Using Quantum ESPRESSO with PBEsol, we locate the biaxial strain in the (0001) plane at which Si3N4 (P31c) reaches a band gap of 4.443 eV to within 0.010 eV. The available settings are limited to 0, +0.5, +1 and +1.5 %.

The search begins at 0 %, which gives 4.542 eV. The result at the extreme setting exceeds the target, which leaves settings on a single side. Of these, +0.5 % is the next to run, and it returns 4.446 eV. This satisfies the tolerance, and the search concludes.